Searching crystals that contain gallium for a target band gap

One at a time, 12 crystals that contain gallium are calculated with PBE+D3 in SIESTA 5.4.2 until one shows a band gap of 2.3 eV, within 0.1 eV. The structures used here had been relaxed beforehand with PBEsol. Each candidate's mean atomic mass is known beforehand and appears in the table below.

```
candidate          mean atomic mass (u)
AlGaInSb3 (P3m1)                  96.13
GaAlSb2 (P3m1)                    85.06
Al2GaInO6 (R3)                    33.45
GaAlN2 (R-3m)                     31.18
Al2Ga3As5 (Cm)                    63.77
Ga8AsP7 (Cm)                      53.10
Al3Ga2SbAs4 (R3m)                 64.18
Ga6Sb3As2P (Cm)                   80.37
Ga5InP6 (Cm)                      54.11
AlGaIn2P4 (I-4)                   56.28
MgGa4CdO8 (F-43m)                 38.83
Al4GaSb3P2 (R3m)                  60.49
```

Among crystals that contain gallium, a higher mean atomic mass has mostly gone with a smaller band gap in earlier results, and this guides the search. First comes AlGaIn2P4, with a band gap of 1.7 eV. The value falls short, so the choice falls on a lower mean atomic mass: MgGa4CdO8 (38.83 u) yields 2.4 eV. The crystal thus meets the target within the tolerance, and the search ended.